## Finding the strain along [1-100] under uniaxial stress that gives TiCoSi (P-62m) a desired volume per atom

To find out which strain along [1-100] under uniaxial stress gives TiCoSi (P-62m) a volume per atom of 12.951 Å³, within 0.010 Å³, we carry out a series of PET-OMat-S calculations in UPET. Calculations are available only at the following settings: -2, -1, 0, +1 and +2 %.

We begin at 0 % and obtain 12.971 Å³. With the result too high, we can rely on a simple physical fact: stretching a crystal usually gives it more volume. The setting that this suggests next is -1 %, and it gives 12.919 Å³. Between -1 % and 0 % the result passes through 12.951 Å³, but no available setting lies close enough to it. The best we can offer is 0 %, which gives 12.971 Å³. If the results change linearly between the two settings, the target would be met at about -0.4 %.